# Matching a wanted mean nearest-neighbour distance among crystals of four elements

Here the aim is to find, among 9 crystals of four elements, one with a mean nearest-neighbour distance of 3.00 Å, within 0.03 Å. The calculations use PBE+D3(BJ) in CP2K and cover one candidate at a time.

For each candidate, the known mean atomic mass is listed below.

```
candidate   structure  mean atomic mass (u)
MgInS2I          P2/m                 66.03
KNa2SbCl6        P4/m                 41.95
Al2InBP4         P3m1                 37.94
MgCdGe2As4        I-4                 72.71
LaAgSO           P3m1                 73.71
Cs2CdHgBr6      Fm-3m                105.82
AlB5PN5            Cm                 15.17
Si4GeSnC2          Pm                 40.96
AlGaIn2Sb4        I-4                101.67
```

Earlier results for crystals of four elements show that those with a higher mean atomic mass mostly have a larger mean nearest-neighbour distance. This guides the choice.

The first candidate is KNa2SbCl6. Its mean nearest-neighbour distance comes out as 2.77 Å. This lies below the target. A crystal with a higher mean atomic mass is tried next: MgInS2I, at 66.03 u. The result is 2.59 Å. The value for MgInS2I does not follow the rule of thumb. It moved away from the target. Other factors besides the mean atomic mass matter. The search continues. Since the value is too low, we choose AlGaIn2Sb4, whose mean atomic mass is higher at 101.67 u. Its result is 2.71 Å. This falls short of the target. The next crystal, Cs2CdHgBr6, has a higher mean atomic mass of 105.82 u. Its result is 3.01 Å. This crystal is the one sought. The search took four runs.